Calculations with r2SCAN in GPAW are used to find the biaxial strain in its plane at which the band gap of TlBr (single layer) equals 3.409 eV to within 0.006 eV. Prior to the calculations reported here, each structure was relaxed with PBE. Only the settings 0, +0.8, +1.6 and +3.2 % were available for the runs.

With +1.6 % as the first setting, the result is 3.469 eV. Since the value is too high and one run alone cannot show the direction, a second run follows at +0.8 %, giving 3.435 eV. Linear estimation from the last two runs gives about +0.19 %. Of the available settings, 0 % lies nearest, and it yields 3.407 eV. Here the tolerance is met, and the search stops after three runs in total.